The question now is at which pressure the maximum zone-centre phonon frequency without LO shift of AlBP2 (P-4m2) reaches 688.94 cm⁻¹, to within 4.00 cm⁻¹. I answer it with PBEsol calculations in GPAW. Runs are possible at 0, 5, 10, 15 and 20 GPa, and at no other settings.

At 0 GPa I obtain 666.44 cm⁻¹. My first run used a setting at one end of the range, and the value came out too low. That leaves settings on one side only, so I try 10 GPa next, which gives 714.87 cm⁻¹. From a straight line through the two latest points I estimate about 4.6 GPa. So I run at 5 GPa, the nearest setting available, and find 691.73 cm⁻¹. That is within the tolerance, so I stop here.